Calculations with PET-OMAD-S in UPET were used to determine at which pressure the lattice parameter c of Ga2InP3 (R3) came to 19.3785 Å, within 0.0200 Å. Runs could be performed only at 0, 1.5, 3 and 4.5 GPa.

A first run was made at 4.5 GPa and gave 19.1684 Å.

Because pressure usually shortens the lattice parameters, and the value obtained so far was too low, the appropriate next setting was 1.5 GPa. It gave 19.3769 Å. The search was therefore finished, having reached 19.3785 Å within the tolerance.